In this example we had 15 crystals of space group Cmc2_1 and wanted to find one with an effective electron mass of 0.49 mₑ, within 0.06 mₑ. We calculated the effective electron mass with PBEsol in VASP, one candidate at a time.

Before starting, we collected the minimum direct gap of every candidate from earlier calculations, as shown in the following table.

| candidate | minimum direct gap (eV) |
|---|---|
| Zn2CdSe3 | 0.960 |
| YTaO4 | 3.796 |
| LiGe2N3 | 2.920 |
| Na2GeS3 | 2.472 |
| Mg2CdSeS2 | 2.282 |
| La2ZrTiO7 | 3.143 |
| Sr2Nb2O7 | 2.768 |
| ZnCd2Te3 | 0.784 |
| Si3GeC2 | 1.352 |
| Zr3N2O3 | 2.821 |
| Ca2YInSe5 | 1.327 |
| Li2PNO2 | 5.785 |
| Y3GaO6 | 3.862 |
| TiSi2C3 | 0.998 |
| Ba2CaAs2 | 0.788 |

We used a trend seen in earlier results for crystals of space group Cmc2_1: those with a larger minimum direct gap mostly had a larger effective electron mass. This guided which candidate we picked.

The search started with Mg2CdSeS2. The calculation gave 0.21 mₑ.

This was too low, so next we chose a crystal with a larger minimum direct gap: LiGe2N3, whose minimum direct gap is 2.920 eV. It gave 0.30 mₑ.

We drew a straight line through the last two results. It reached the target at a minimum direct gap of about 4.267 eV, so we took Y3GaO6, the closest remaining candidate at 3.862 eV. It gave 0.46 mₑ.

Its result fell within the tolerance of the target, and we ended the search after three runs.